# Tuning the density of CaPb3 (Cu3Au type) by biaxial strain in the (001) plane

Calculations with LDA in GPAW determine the biaxial strain in the (001) plane at which the density of CaPb3 (Cu3Au type) comes to 10.12 g/cm³, within 0.01 g/cm³. Runs are available only at -3, -2, -1 and 0 %.

The first run, at 0 %, gives 9.98 g/cm³.

So far the value was too low. The next setting, -1 %, lies on the side indicated by the fact that stretching a crystal usually lowers its density. Its result was 10.05 g/cm³.

A straight line through the last two runs reaches the target at about -2.0 %. The nearest available setting, -2 %, gives 10.13 g/cm³.

The target of 10.12 g/cm³ is met within the tolerance, and the search is complete.